Target: a density of 7.98 g/cm³ ± 0.01 g/cm³ for NiPdO2 (R-3m). Runs with LDA in VASP 6.6.1 vary the biaxial strain in the (0001) plane until the target is met. Runs are possible only at -1, -0.5, 0, +0.5 and +1 %.

At 0 %, the first result is 8.08 g/cm³.

The value so far is too high. Since stretching a crystal usually lowers its density, the next run uses +0.5 %. It gives 8.02 g/cm³.

A linear estimate places the target at about +0.83 %. Since +1 % is the nearest available setting, the next run uses it and gives 7.96 g/cm³.

No setting reaches 7.98 g/cm³ within the tolerance. +0.5 % and +1 % are neighbours, and their results bracket the target, but neither lies within the tolerance. The closest is +1 %, with 7.96 g/cm³. A straight line between the two results reaches 7.98 g/cm³ at about +0.83 %.

This table collects the runs described above and keeps their original order.

\begin{tabular}{lr}
\hline
strain (\%) & density (g/cm³) \\
\hline
0 & 8.08 \\
0.5 & 8.02 \\
1 & 7.96 \\
\hline
\end{tabular}